Candidates are calculated one after another until one has a minimum direct gap of 2.2 eV, within 0.2 eV. The pool holds 11 crystals of space group P3m1. The method is HSEsol in VASP 6.6.1. These calculations start from structures relaxed with r2SCAN.

The table gives the known mean atomic mass for every candidate.

```json
[
  {"candidate": "Mg6Te2Se3S", "mean atomic mass (u)": 55.83},
  {"candidate": "Zn2BeSeS2", "mean atomic mass (u)": 47.14},
  {"candidate": "B3SbAs2", "mean atomic mass (u)": 50.67},
  {"candidate": "Si5Sn", "mean atomic mass (u)": 43.19},
  {"candidate": "LaYO3", "mean atomic mass (u)": 55.16},
  {"candidate": "AlGa3In2Sb6", "mean atomic mass (u)": 99.70},
  {"candidate": "LaZnAuSb2", "mean atomic mass (u)": 128.96},
  {"candidate": "Hg2Pb4SeS5", "mean atomic mass (u)": 122.44},
  {"candidate": "Mg4SiGeO8", "mean atomic mass (u)": 23.28},
  {"candidate": "Al2Ga3InAs6", "mean atomic mass (u)": 68.96},
  {"candidate": "AlIn2P3", "mean atomic mass (u)": 58.26}
]
```

This search draws on earlier results for crystals of space group P3m1. In those, the minimum direct gap was mostly smaller when the mean atomic mass was higher. The next candidate is chosen accordingly. The first candidate is Zn2BeSeS2. Its minimum direct gap comes out as 3.0 eV. This is above the target. The next candidate should have a higher mean atomic mass. The choice is AlIn2P3 (58.26 u), which gives 1.9 eV. The last two results, joined by a straight line, suggest a mean atomic mass of about 55.23 u. Among those left, LaYO3 (55.16 u) is closest, and it gives 5.3 eV. The target is lower. Hence Mg6Te2Se3S is tried, whose mean atomic mass is higher at 55.83 u. Its value is 2.4 eV. This crystal is the one that was looked for.